We search 10 films that contain tungsten for a density of states near the Fermi level of 0.81 states/eV per atom. The tolerance is 0.01 states/eV per atom. Candidates are calculated one after the other with r2SCAN+SOC in the unnamed plane-wave code. Earlier calculations provide the following values of mean nearest-neighbour distance.

```
candidate         crystal structure                   film  mean nearest-neighbour distance (Å)
Nb2W(001)                    I4/mmm                 19.4 Å                                2.768
WB3(10-10)                     R-3m                  7.5 Å                                1.817
WGe2(101)                    I4/mmm                  6.1 Å                                2.640
Ta4W(100)                      I4/m                  7.3 Å                                2.718
W3Mo(010)                      Cmmm                  4.5 Å                                2.594
NbW(010)                       Cmmm                  9.0 Å                                2.731
Ta8W(100)                    I4/mmm                 19.6 Å                                2.779
Ta3WMo2(110)                 P4/mmm                  9.0 Å                                2.729
Zr2WSi2(100)                 P4/mbm                 13.3 Å                                2.573
Ti2ReWSi2(10-10)                  –  8 Å, W at the surface                                2.490
```

In earlier results for films that contain tungsten, a higher density of states near the Fermi level mostly comes with a larger mean nearest-neighbour distance. Candidates are chosen with this in mind.

We start with Ta3WMo2(110). It gives 0.79 states/eV per atom. Since this is too low, a crystal with a larger mean nearest-neighbour distance is taken next: Ta8W(100), with a mean nearest-neighbour distance of 2.779 Å, which gives 0.95 states/eV per atom. Too high, so a crystal with a smaller mean nearest-neighbour distance is tried: NbW(010), at 2.731 Å, which gives 0.81 states/eV per atom. The tolerance is met. The search is complete after three runs.